### Screening crystals that contain indium by formation energy

The task is to find, among 17 crystals that contain indium, a crystal whose formation energy is -0.42 eV/atom within 0.05 eV/atom. The calculations use PBE in VASP. They are done one candidate at a time. Previous calculations already give one property for each candidate. That property is the mean nearest-neighbour distance. The table shows it.

| candidate | structure | mean nearest-neighbour distance (Å) |
|---|---|---|
| Al2Ga3InAs6 | P3m1 | 2.4952 |
| Al3Ga3In2N8 | Cm | 1.9474 |
| Ga4In4As5N3 | P3m1 | 2.3110 |
| VInS2O2 | Cmmm | 2.0819 |
| ZrInCN | P4/mmm | 2.3133 |
| RbZr2InO6 | I-42m | 2.1999 |
| Al2GaInSb4 | P-4m2 | 2.7222 |
| Na2In3Pb3 | Pmmm | 3.3966 |
| Al3Ga4InN8 | Cm | 1.9423 |
| In4SbAs2P | Cm | 2.6528 |
| In2Au2Bi | P3m1 | 2.8849 |
| InSi | CsCl type | 3.0251 |
| InH2F | P4/mmm | 1.9666 |
| ScGaInAs3 | P3m1 | 2.5818 |
| In2Ni | I4/mcm | 2.7536 |
| La2In3Sn2Pb | Pmmm | 3.3731 |
| Y2Sc2InN5 | I4/mmm | 2.2847 |

Among crystals that contain indium, a larger mean nearest-neighbour distance mostly goes with a higher formation energy. Earlier results show this. It guides which candidate to try next. The first candidate is InH2F. Its formation energy comes out as -0.61 eV/atom. Too low. The next choice is VInS2O2, whose mean nearest-neighbour distance is larger, at 2.0819 Å. Its result is -1.12 eV/atom. The rule of thumb does not hold for VInS2O2. Its result moved away from the target. Clearly, the mean nearest-neighbour distance is not the only factor. We are below the target. We pick a crystal with a larger mean nearest-neighbour distance. That is ScGaInAs3, with 2.5818 Å, and it gives -0.44 eV/atom. This crystal is the one sought. The search took three runs.